This search looked among 13 crystals that contain lanthanum for one with a formation energy of -2.84 eV/atom, within 0.10 eV/atom, calculating one candidate after another with SevenNet-l3i5 in SevenNet 0.13.0.

The candidates, with their volume per atom from earlier calculations, were as follows.

| candidate | structure | volume per atom (Å³) |
|---|---|---|
| LiLaTa2O6 | P4/mmm | 13.1 |
| Ba2LaRuO6 | R-3 | 16.1 |
| LaYHf2O7 | Imma | 13.8 |
| LaLuO3 | I4/mcm | 14.6 |
| La2NiSi3 | P-6m2 | 21.1 |
| Ba2LaNbO6 | C2/m | 16.7 |
| RbLaTa2O7 | P4/mmm | 15.8 |
| La2ZrPbO6 | R-3 | 17.0 |
| NaLaPd10 | P6/mmm | 18.7 |
| CaLaPd4As4 | C2/m | 19.7 |
| LaYCu2Sb4 | P4mm | 24.1 |
| LaYSc2O6 | I-42m | 13.0 |
| RbLaTi2S6 | P4/mmm | 22.2 |

The candidates were ordered using earlier results for crystals that contain lanthanum: in those, a larger volume per atom mostly meant a higher formation energy. The search began with LaYSc2O6, which gave -3.42 eV/atom. The result was too low. Next came LaLuO3, with a larger volume per atom of 14.6 Å³, which gave -3.46 eV/atom. With LaLuO3, the result moved away from the target despite its volume per atom. The rule of thumb did not hold here, and the search went on. Since the value fell short of the target, Ba2LaNbO6, with its larger volume per atom of 16.7 Å³, was taken next, giving -2.98 eV/atom. From the last two results, a linear estimate placed the target near a volume per atom of 17.3 Å³. The candidate closest to this, La2ZrPbO6 with 17.0 Å³, gave -2.87 eV/atom. La2ZrPbO6 met the target of -2.84 eV/atom with -2.87 eV/atom, after four runs.